Which of 11 crystals of space group Pm-3m that contain carbon comes to a bulk modulus of 55.4 GPa, within 6.0 GPa, is found by calculating the candidates one after another with PBE in the unnamed code. Previous calculations have established the formation energy of every candidate. These values are collected in the following table.

```
candidate  formation energy (eV/atom)
CaNi3C                         -0.048
NbV3C4                         -0.468
GaCd3C                          0.727
Zr4C3N                         -1.168
TaNb3C4                        -0.620
LiNi3C                         -0.090
Ta4SiC3                        -0.134
Sc4C3N                         -0.608
Ta4Si3C                         0.104
Fe4C                            0.086
Mn3GaC                         -0.164
```

In earlier results for crystals of space group Pm-3m that contain carbon, the formation energy and the bulk modulus have mostly moved in opposite directions, so that a higher formation energy meant a lower bulk modulus. The search follows this trend.

Starting with Sc4C3N, we find a bulk modulus of 162.2 GPa. The result is above the target. Turning to a crystal with a higher formation energy, we pick Ta4Si3C (0.104 eV/atom) and get 182.4 GPa. Against expectation, the result for Ta4Si3C is further from the target than before. The formation energy is only part of the story, and the search proceeds. To bring the value down toward the target, we take GaCd3C, with a higher formation energy of 0.727 eV/atom. Its result is 57.4 GPa. The target of 55.4 GPa has now been reached closely enough, and this crystal ends the search after three runs.